### Finding the strain along [0001] under uniaxial stress that gives GaIn2Sb3 (P3m1) a wanted density

The question here concerns GaIn2Sb3 (P3m1): what strain along [0001] under uniaxial stress brings its density to 5.72 g/cm³, give or take 0.01 g/cm³? Calculations with PBEsol, carried out in VASP, provide the answer. In answering it, we can draw only on calculations at -3, -2, -1 and 0 %, the settings at which runs are possible.

The search opens with a run at 0 %, and the result is 5.64 g/cm³. The result up to this point is too low. It is known that stretching a crystal usually lowers its density, so the setting has to be shifted accordingly, and with -2 % the calculation gives 5.69 g/cm³. From the last two points, a straight line hits the target at about -3.2 %. Running at -3 %, as close as the settings allow, yields 5.72 g/cm³. That is within the tolerance around the target of 5.72 g/cm³, which brings the search to an end.